Which of these 9 crystals that contain barium has a formation energy of -3.0534 eV/atom, within 0.0700 eV/atom? We calculate the formation energy with PBE in GPAW, one candidate at a time.

Before starting, it helps to look at what is already known. The volume per atom of each candidate has been calculated before and is given below.

| candidate | volume per atom (Å³) |
|---|---|
| BaHf2SnO6 (Amm2) | 14.846 |
| BaZn2Ga2 (P4/nmm) | 22.685 |
| Ba2YTaO6 (Fm-3m) | 15.442 |
| BaI2 (Pnma) | 44.351 |
| BaTiO3 (R3m) | 13.468 |
| BaCaTi2O6 (P4/mmm) | 12.420 |
| Ba2InAgO4 (P4/mmm) | 19.189 |
| Ba2Zr2Te3Se3 (P-6m2) | 32.277 |
| BaTi2PbO6 (Imm2) | 13.314 |

For crystals that contain barium, earlier results give a useful rule: the volume per atom and the formation energy mostly rise together, so a larger volume per atom points to a higher formation energy. We let this guide the search. For Ba2Zr2Te3Se3, our first candidate, the calculation gives -1.3743 eV/atom. The result is above the target, so the next candidate should have a smaller volume per atom. We take BaTiO3, whose volume per atom is 13.468 Å³, and get -3.0690 eV/atom. This crystal is the one we were looking for, since its result lies within the tolerance of the target.